# Worked example: choosing from crystals of space group C2 by band gap

Here we search 11 crystals of space group C2 for a band gap of 1.05 eV, allowing 0.10 eV either way. Every calculation is a PBE run in VASP, made for one candidate before moving on.

The mean atomic mass of each candidate is already known and is given in the table below.

```
candidate,mean atomic mass (u)
Sc6TaNbO14,35
Nb4As3N,76
Nb2S5,49
HfTaSi2Ge2,93
CdGe2SnO7,44
Hf3Si3N8,52
Sc2Al2GaInN6,34
Mg3ZnSi2Sn2N8,34
Zn2HgO3,63
GaInAs2,84
NaLiTaNbO6,40
```

For crystals of space group C2, earlier results indicate that the band gap is mostly smaller where the mean atomic mass is higher. We let this steer the search.

1. We begin with Sc6TaNbO14, and its band gap is found to be 3.10 eV.
2. The result is above the target. The next candidate should have a higher mean atomic mass, and Zn2HgO3, at 63 u, gives 0.00 eV.
3. A linear estimate from the last two results points to a mean atomic mass of roughly 54 u. Among those not yet tried, Hf3Si3N8 lies nearest with 52 u, and we obtain 1.85 eV.

After three runs, the position is as follows. The search rule and the values already obtained place the wanted mean atomic mass between 52 u and 63 u, yet no remaining candidate lies within those limits. The nearest we came was Hf3Si3N8, with 1.85 eV.